Our task is to find, among 8 films that contain gallium, a crystal with an ionisation energy of 4.906 eV, within 0.010 eV. Each candidate gets its own PBEsol calculation in SIESTA 5.4.2. From earlier calculations we already have the mean nearest-neighbour distance of each candidate, and we put them in a table.

```
candidate	crystal structure	film	mean nearest-neighbour distance (Å)
GaInBiAs(11-20)	P3m1	4.3 Å	2.554
Ga2InSbAs2(11-20)	P3m1	8.5 Å	2.542
LiGaO2(001)	I4_1/amd	6.4 Å	1.991
GaCuTe2(11-20)	R-3m	4.0 Å	2.503
LuMg2ScGa2(110)	–	9 Å, Lu at the surface	2.750
Ga2SbAs(11-20)	R3m	8.3 Å	2.516
GaAs(110)	zinc blende	8.0 Å	2.456
GaInSb2(11-20)	P3m1	4.5 Å	2.672
```

Here the mean nearest-neighbour distance helps us. For films that contain gallium, earlier results show that a larger mean nearest-neighbour distance mostly means a lower ionisation energy, so we pick candidates accordingly. We start with Ga2InSbAs2(11-20), and its ionisation energy comes out at 4.717 eV. That is too low, so we pick a crystal with a smaller mean nearest-neighbour distance: GaAs(110), at 2.456 Å, which gives 4.908 eV. That is the one we want, so we stop the search after two runs.